Adjusting biaxial strain in the (001) plane to reach a target band gap for NbInO4 (Cmmm)

The task is to find the biaxial strain in the (001) plane at which NbInO4 (Cmmm) has a band gap of 2.09 eV, to within 0.01 eV. I use PBEsol in VASP 6.6.1 for the runs. The available settings are -1, 0, +1 and +2 %. I cannot run the calculation at any other value.

I start at 0 %, which gives 2.03 eV.

Since the result is too low and one point does not show the direction, I add a run at −1 %. It yields 2.09 eV.

With that, the target is met and no further runs are needed.